**Search among crystals that contain oxygen for a specified density**

Which of 15 crystals that contain oxygen has a density of 2.9 g/cm³, within 0.2 g/cm³? The density is calculated with r2SCAN+D3(BJ)-ATM in the unnamed plane-wave code, one candidate at a time.

For each candidate, the mean atomic mass is available in advance, as shown below.

| candidate | structure | mean atomic mass (u) |
|---|---|---|
| ZrSiO4 | P2/c | 30.55 |
| CaAlAsO | P6_3mc | 39.50 |
| ScAuO2 | P6_3/mmc | 68.48 |
| MgZn2Cd3O6 | P31m | 49.02 |
| Ba4ZrTi3O12 | Im-3m | 48.81 |
| Zr4TiO10 | Immm | 38.18 |
| MgSiO3 | C2/m | 20.08 |
| MgZn4S3O2 | Imm2 | 41.40 |
| K2TaNbO6 | Pm | 44.80 |
| H3C8NOF2 | P2_1/c | 11.14 |
| CdH2O2 | P-3m1 | 29.28 |
| KNbO3 | C2/m | 36.00 |
| Ca2H3NO6 | P-62m | 16.10 |
| Sr2HfGeO6 | Fm-3m | 52.24 |
| ZnSiO3 | R3c | 28.29 |

In earlier results for crystals that contain oxygen, the mean atomic mass and the density mostly rise together: a higher mean atomic mass is accompanied by a higher density. The choice of candidates follows this trend. The first candidate is CdH2O2, and its density comes out as 5.0 g/cm³. As the value lies above the target, H3C8NOF2 is selected, having a lower mean atomic mass of 11.14 u. It gives 1.8 g/cm³. By a straight line through the last two points, the target lies near a mean atomic mass of 17.38 u. Ca2H3NO6, with 16.10 u, comes closest and gives 2.8 g/cm³. The target, 2.9 g/cm³, is met by this crystal, which is therefore the one sought.